# Which of the crystals of space group I4/mmm has the wanted effective electron mass

Which of 10 crystals of space group I4/mmm has an effective electron mass of 0.62 mₑ, within 0.01 mₑ? The effective electron mass is calculated with PBE in Quantum ESPRESSO, one candidate at a time.

The table lists the band gap of each candidate from earlier calculations.

```
candidate      band gap (eV)
Sr3Ti2O7                1.93
Sr4P2O                  1.24
SiPb2O4                 1.33
Cs2Ca2Br5Cl             4.42
Sc2SO2                  1.74
K4I2O                   1.29
Ba4Zr2Hf2S11O           0.65
Sr4Sb2O                 1.01
Ta2PbAs2O9              1.87
Zr2Pb3O7                2.12
```

Earlier work on crystals of space group I4/mmm links band gap to effective electron mass. A larger band gap mostly comes with a larger effective electron mass. The choice of candidates follows this.

Ta2PbAs2O9 is calculated first and gives 0.49 mₑ.

Too low. Next comes Sr3Ti2O7, whose band gap is larger at 1.93 eV. Its result is 0.62 mₑ.

The result matches the target within the tolerance. The search ends with this crystal after two runs.